## The search for a given maximum zone-centre phonon frequency without LO shift among crystals of space group P3m1

Which of 13 crystals of space group P3m1 has a maximum zone-centre phonon frequency without LO shift of 284.3 cm⁻¹, within a tolerance of 10.0 cm⁻¹? To answer this, the maximum zone-centre phonon frequency without LO shift of individual candidates is calculated in turn with PET-MAD-S 1.6+D3(BJ) in UPET. The following table lists the mean nearest-neighbour distance of the candidates, taken from earlier calculations.

```
candidate    mean nearest-neighbour distance (Å)
In4SeS3                                     2.55
Cd4Pb2TeS5                                  2.63
ZrHf2Se3S3                                  2.60
MgPbSe2                                     2.66
GaInP2                                      2.40
HfPI                                        2.68
Hf3TiSe4S4                                  2.55
GaInAs2                                     2.49
MgBeHgS3                                    2.29
GaAlAs2                                     2.44
Cd4Hg2TeS5                                  2.55
InBPN                                       1.81
Zn4Hg4Te5S3                                 2.56
```

Earlier results for crystals of space group P3m1 show that those with a larger mean nearest-neighbour distance mostly have a lower maximum zone-centre phonon frequency without LO shift. This tendency guides the choice of candidates here.

The first candidate is Zn4Hg4Te5S3, with a maximum zone-centre phonon frequency without LO shift of 320.2 cm⁻¹. The result is above the target, which points to a crystal with a larger mean nearest-neighbour distance. For ZrHf2Se3S3, with a mean nearest-neighbour distance of 2.60 Å, the value obtained is 314.2 cm⁻¹. To lower the result, a candidate with a larger mean nearest-neighbour distance is selected, namely Cd4Pb2TeS5 (2.63 Å). It yields 290.4 cm⁻¹. With this result, the crystal sought has been found, the target of 284.3 cm⁻¹ having been met after three runs.